# Tuning the band gap of AlInCdO4 (Imma) by biaxial strain in the (001) plane

At which biaxial strain in the (001) plane does the band gap of AlInCdO4 (Imma) come to 1.13 eV, within 0.02 eV? We answer this with LDA calculations in CP2K. Before these calculations, we relax the crystal structures with PBE. Runs are available at 0, +1.5, +3 and +4.5 % and at no other setting.

At 0 %, the first calculation yields 1.28 eV.

With the first run at an end setting already too high, the search continues in the one direction left open. It tries +3 % and obtains 1.09 eV.

With the target between the values at 0 % and +3 %, we try +1.5 %, between the two, and get 1.18 eV.

The search ends without a suitable setting. The target of 1.13 eV lies between the results for +1.5 % and +3 %, which are neighbours, but neither falls within the tolerance. The closest is +3 %, with 1.09 eV, and a straight line between the two results reaches the target at about +2.3 %.

The following table records all runs of this study in the sequence in which we perform them.

| strain (%) | band gap (eV) |
|---|---|
| 0 | 1.28 |
| 3 | 1.09 |
| 1.5 | 1.18 |